Search over share of P replaced by N for a target density in GaAlP2 (P-4m2)

At which share of P replaced by N does GaAlP2 (P-4m2) attain a density of 4.0 g/cm³, within 0.1 g/cm³? The question was addressed by a series of PET-OMat-S calculations in UPET 0.3.1. Calculations are available only at 0, 25, 62.5, 75 and 100 %.

The first run, at 100 %, gave 4.6 g/cm³. A value that was too high was obtained with the first run, which used an extreme setting. Settings on one side only are left to be tried. 62.5 % was run next and yielded 4.0 g/cm³. With this result inside the tolerance, the search was concluded after two runs.